## Matching a required volume per atom within crystals that contain germanium

I ask which of 15 crystals that contain germanium has a volume per atom of 9.58 Å³, within 0.60 Å³, and calculate the volume per atom for one candidate at a time with r2SCAN in GPAW. For every candidate I already have the mean atomic mass, as the following table shows.

```
candidate           mean atomic mass (u)
Ge3Pb (P3m1)                         106
GeSnP2 (I-42d)                        63
Hf5Ge3 (P6_3/mcm)                    139
GePb4C (P3m1)                        152
TiGeO4 (Cmmm)                         31
FeCo2Ge (Heusler)                     62
HfTiCo4Ge4 (Cmmm)                     75
LaRuGe3 (I4mm)                        92
Ta2Mo2Si7Ge (P4mm)                    69
Ge2SiN4 (Pm)                          33
Si5Ge6Pb (P3m1)                       65
GeClF (P4/nmm)                        42
Si4GeSn (P3m1)                        51
CsGeBrCl2 (Cm)                        71
Zn2GeSnP4 (I-4)                       56
```

Earlier results for crystals that contain germanium show that those with a higher mean atomic mass mostly have a larger volume per atom, and I use this to guide the choice.

Beginning with Zn2GeSnP4, I get 21.17 Å³.

The value exceeds the target. Next comes TiGeO4, with a lower mean atomic mass of 31 u, and it gives 9.93 Å³.

This crystal meets the target of 9.58 Å³, so the search ends here.